For Nb3AsP2 (Imm2), the uniaxial stress depends on the strain along [100] under uniaxial stress. Runs with PET-OMat-S in UPET 0.3.1 find the strain along [100] under uniaxial stress that gives 1.708 GPa, within 0.400 GPa. Calculations can be done at -2, -1, +1 and +2 % and at no other setting.

The search starts at -2 %. The result is -4.068 GPa. Result so far: too low. From physics, more stretching needs more tensile stress. The search therefore continues with -1 %, which gives -2.023 GPa. The last two runs define a straight line. It meets the target near +0.8 %. The closest setting is +1 %, which gives 1.885 GPa. The target 1.708 GPa is met within the tolerance. The search ends here.

All runs described above are given below, in order.

| strain (%) | uniaxial stress (GPa) |
|---|---|
| -2 | -4.068 |
| -1 | -2.023 |
| 1 | 1.885 |